Among 13 crystals of four elements, one with a density of states near the Fermi level of 0.15 states/eV per atom to within 0.02 states/eV per atom was sought. Candidates were calculated one at a time with vdW-DF in SIESTA 5.4.2.

From earlier calculations, the mean nearest-neighbour distance is already known for every candidate. These values are collected below.

| candidate | mean nearest-neighbour distance (Å) |
|---|---|
| Ti2BiSbO6 (Cm) | 2.01 |
| Ti2Cu3IrW2 (I4mm) | 2.64 |
| Sr2HfRuO6 (I4/m) | 2.17 |
| Ti2NiCu3W2 (I4mm) | 2.62 |
| Sr2TiRuO6 (I4/m) | 2.13 |
| Mn2BiSbO6 (Cm) | 2.03 |
| TiNbCN (R3m) | 2.19 |
| TiNbAl2Ru4 (P4/mmm) | 2.69 |
| Sr2ZrRuO6 (I4/m) | 2.17 |
| Ti2Cu3RuW2 (I4mm) | 2.62 |
| Sr2NbRuO6 (I4/m) | 2.15 |
| NbMoCN (R3m) | 2.17 |
| NbWCN (R3m) | 2.18 |

For crystals of four elements, earlier results indicate that the density of states near the Fermi level is mostly higher where the mean nearest-neighbour distance is larger. This relation was used to choose candidates.

Calculation starts with Ti2Cu3IrW2, which gives 0.79 states/eV per atom.

As the value is above the target, Mn2BiSbO6 is chosen next for its smaller mean nearest-neighbour distance of 2.03 Å, and it gives 0.14 states/eV per atom.

Hence this crystal is the one being looked for, and no further candidates need to be examined.